### Matching a target band gap within crystals of space group R3m that contain phosphorus

The search covers 8 crystals of space group R3m that contain phosphorus for a band gap of 0.41 eV, within 0.05 eV. Each candidate is run separately with LDA in ABINIT 10.8.3. Before these calculations, the crystal structures had been relaxed with PBEsol. Each candidate's mean atomic mass is known beforehand and listed below.

```
candidate	mean atomic mass (u)
GaAlP2	39.7
Ga3InP4	56.0
In2BiP	117.4
K4ZnAsP	46.8
AlInP2	50.9
In2SbP	95.6
GaInP2	61.6
GaIn3P4	67.3
```

Since a higher mean atomic mass has mostly meant a smaller band gap for crystals of space group R3m that contain phosphorus in earlier results, the next candidate is picked by its mean atomic mass.

First up is K4ZnAsP, at 0.74 eV.

To come down, the next choice is GaIn3P4, whose mean atomic mass of 67.3 u is higher. It gives 0.38 eV.

With this result the search has found its crystal, after two runs.